Out of 10 crystals of space group I4_1/amd, which one has a density of 6.8 g/cm³ (within 0.2 g/cm³)? To find out, we calculated the density for the candidates one after the other, using PBE in the unnamed code.

We already have the mean atomic mass for all candidates. It is given in the following table.

```
candidate   mean atomic mass (u)
LiSbSe2                       72
BaSrAg4As4                    96
NdAgO2                        71
ScPO4                         23
LaAgO2                        70
CeSiO4                        39
CeSnO4                        54
MnCdSe2                       81
TaO2                          71
Tl2Ru                        170
```

Previous results for crystals of space group I4_1/amd suggest that the mean atomic mass and the density tend to rise together: a higher mean atomic mass mostly means a higher density. We let this guide our choice.

For CeSiO4, our first candidate, we get a density of 4.9 g/cm³.

Since this is too low, the next candidate should have a higher mean atomic mass. We chose LiSbSe2 (72 u) and got 5.1 g/cm³.

This is lower than we want, so we went to BaSrAg4As4, whose mean atomic mass of 96 u is higher. We get 6.8 g/cm³.

So this is the crystal we were looking for.